To find the biaxial strain in the (001) plane at which Cd2SeS (P-4m2) attains a maximum zone-centre phonon frequency without LO shift of 227.9 cm⁻¹, within 1.0 cm⁻¹, we performed a series of PET-OMat-S calculations with UPET. Since runs are possible only at -3, -1.5, 0, +1.5 and +3 %, the answer is restricted to these values.

An initial calculation at 0 % yields 234.8 cm⁻¹. The result lies above the target. Because one run alone does not indicate the direction of change, we carried out a second calculation at -1.5 %, which yields 242.6 cm⁻¹.

The straight line defined by the last two results crosses the target at approximately +1.3 %, so the next run was made at +1.5 %, the nearest available setting. It yields 228.3 cm⁻¹. The result is thus within the tolerance, and the search concluded after three runs in total.

The runs described above are summarized in the following table in the sequence in which they were made.

```
strain (%),"max. phonon at Γ, no LO shift (cm⁻¹)"
0,234.8
-1.5,242.6
1.5,228.3
```